The task: find the pressure at which TaBrN (Cmmm) has a lattice parameter b of 9.29 Å, within 0.03 Å. We calculate with SevenNet-0 in SevenNet. The answer has to come from a fixed set of settings, because runs are possible only at 0, 4, 8 and 16 GPa.

Our first setting is 16 GPa. It gives 9.09 Å. So far the result is too low. We know that pressure usually shortens the lattice parameters. This points us to 8 GPa, and the run there gives 9.29 Å. With this value inside the tolerance, the search is complete after two runs.